### Selection from crystals of space group Cm by density

The density is to be calculated, candidate by candidate, for 15 crystals of space group Cm until one matches 4.7 g/cm³ within 0.2 g/cm³. All runs use PET-OMat-S+D3(BJ) in UPET 0.3.1.

Known values of mean atomic mass for the candidates are as follows.

| candidate | mean atomic mass (u) |
|---|---|
| GaSb2AsP2 | 75.02 |
| AlGa3Te2Se2 | 81.16 |
| MgMnSe2 | 59.30 |
| AlGa3S6 | 42.85 |
| As4P3I3 | 77.33 |
| HfSn2Se5S | 93.65 |
| Ga2In2Sb3As | 101.16 |
| Sb2Te2Se | 115.54 |
| SbPN2Cl4 | 40.32 |
| Bi5SbTe8Se | 151.10 |
| TaNb2Sb3 | 122.01 |
| AlGa4N5 | 37.59 |
| AlGa2Sb3 | 88.62 |
| AlB5AsN5 | 18.83 |
| MgZn2Al3Sb3Te3 | 82.01 |

The choice of the next candidate follows a trend seen in earlier results for crystals of space group Cm: a higher mean atomic mass mostly accompanies a higher density.

First, Ga2In2Sb3As is calculated, yielding 5.6 g/cm³. This is too high, so a crystal with a lower mean atomic mass follows: AlGa3Te2Se2, with 81.16 u. It gives 5.0 g/cm³. Linear estimation gives a mean atomic mass of about 71.16 u for the target. Among the candidates left, GaSb2AsP2 lies nearest at 75.02 u, and its result is 4.7 g/cm³. With the target of 4.7 g/cm³ met, this crystal is the one sought, found after three runs.